# Band gap of crystals of space group P3_121 that contain oxygen: locating a target value

Problem: which of 9 crystals of space group P3_121 that contain oxygen has a band gap of 5.682 eV, within 0.200 eV? The band gap is calculated with PBEsol in GPAW 26.7.0, one candidate at a time. The table gives the volume per atom of the candidates, taken from earlier calculations.

```json
[
  {"candidate": "BaCoO2", "volume per atom (Å³)": 15.94},
  {"candidate": "CO2", "volume per atom (Å³)": 7.14},
  {"candidate": "BaZnO2", "volume per atom (Å³)": 16.63},
  {"candidate": "B2O3", "volume per atom (Å³)": 9.07},
  {"candidate": "AlPO4", "volume per atom (Å³)": 13.17},
  {"candidate": "BaHgO2", "volume per atom (Å³)": 19.50},
  {"candidate": "In2O3", "volume per atom (Å³)": 12.17},
  {"candidate": "AlNO4", "volume per atom (Å³)": 9.83},
  {"candidate": "InPO4", "volume per atom (Å³)": 14.07}
]
```

In earlier results for crystals of space group P3_121 that contain oxygen, the volume per atom and the band gap mostly move in opposite directions: a larger volume per atom, a smaller band gap. This trend guides the search among the candidates.

The search begins with BaHgO2, which gives 2.494 eV. Too low, so a smaller volume per atom is chosen: InPO4, at 14.07 Å³. Result: 3.170 eV. The value is below the target. The next candidate, AlNO4, has a smaller volume per atom of 9.83 Å³ and yields 5.519 eV. The result is within the tolerance, so this is the crystal that was looked for.